### Which biaxial strain in the (0001) plane gives TaMoS4 (P-6m2) the mean nearest-neighbour distance we want?

I want the mean nearest-neighbour distance of TaMoS4 (P-6m2) to come to 2.419 Å, within 0.001 Å, and I search for the biaxial strain in the (0001) plane that achieves this with PBE+D3(BJ) calculations in VASP 6.6.1. I can only run the calculations at -2, -1, 0, +1 and +2 %, so the answer must be picked from these settings.

My first run, at 0 %, gives 2.433 Å.
The current result is too high. I use the fact that stretching a crystal usually moves its atoms apart to choose the side, and run -1 %. The result is 2.426 Å.
I fit a straight line to the last two runs and read off about -2.0 %. The run at -2 %, the nearest available setting, gives 2.419 Å.
This is within the tolerance of the target, so I stop here after three runs.